Screening crystals that contain aluminium for a target elastic constant C12

Here the question is which crystal among 14 crystals that contain aluminium reaches an elastic constant C12 of 21.06 GPa, within 3.00 GPa. We calculate the elastic constant C12 candidate by candidate with PET-MAD-S 1.6 in UPET. For every candidate the volume per atom is known from earlier calculations, and the table below summarises these values.

```
candidate      structure  volume per atom (Å³)
Al4In4Sb3AsP4        R3m                 26.64
Al2BiAs             P3m1                 27.41
Al5GaP6             P31m                 20.54
AlGa4InAs6          P3m1                 23.78
Ti3AlGe            Pm-3m                 20.24
NbAl5              P-3m1                 16.43
ScAl4InN6           P3m1                 11.89
AlGaIn2Sb2As2      P-4m2                 28.64
AlB4As2P3            R3m                 14.00
Al7AsP6              R3m                 20.85
AlGa2As3           I-4m2                 22.86
La3AlP             Pm-3m                 34.10
Zn2AlAgS4          I-42m                 20.41
Al5In2As7          I-4m2                 24.39
```

For crystals that contain aluminium, earlier results suggest that a larger volume per atom mostly goes with a lower elastic constant C12. This trend helps us decide which candidate to try next.

As a first candidate we take ScAl4InN6, which gives 116.00 GPa. Too high. A crystal with a larger volume per atom should bring us closer, so we try La3AlP with 34.10 Å³, which gives 5.13 GPa. A straight line through the last two results puts the target at a volume per atom of about 30.91 Å³. Of the candidates left, AlGaIn2Sb2As2 is closest, at 28.64 Å³. It gives 23.22 GPa. This crystal is therefore the one we were looking for, and the search ends here.